Search among crystals of space group C2/m for a target volume per atom

The volume per atom was to come to 15.86 Å³, within 0.40 Å³, for one of 15 crystals of space group C2/m. The candidates were calculated singly with PBEsol in GPAW. For all candidates the mean atomic mass was known in advance:

```
candidate  mean atomic mass (u)
MnCrB8                       19
Hf4Nb3C7                     77
AgMo7                        97
Sr2MnTeO6                    45
NbVGa6                       70
AlGaCu2O4                    36
ZrTa2C3                      82
Al6FeMo                      39
Sr2HfSnN4                    66
Ti2Mo3                       77
Pb2SeS                      131
Sr2CaTeO6                    44
ZrTa2Ga9                     90
W2MoSi6                      70
BaScGa8                      74
```

The choice was guided by earlier results for crystals of space group C2/m, in which a higher mean atomic mass mostly went with a larger volume per atom. For Sr2HfSnN4, the first candidate, the volume per atom came out as 14.25 Å³. The value was below the target. A higher mean atomic mass was needed, and Hf4Nb3C7, at 77 u, gave 11.67 Å³. Against the rule of thumb, Hf4Nb3C7 took the result further from the target. The mean atomic mass was clearly not the only factor, and the search continued. Since the value fell short of the target, AgMo7, with its higher mean atomic mass of 97 u, was taken next, giving 15.46 Å³. That result was within the tolerance, and the search among the crystals ended with this one.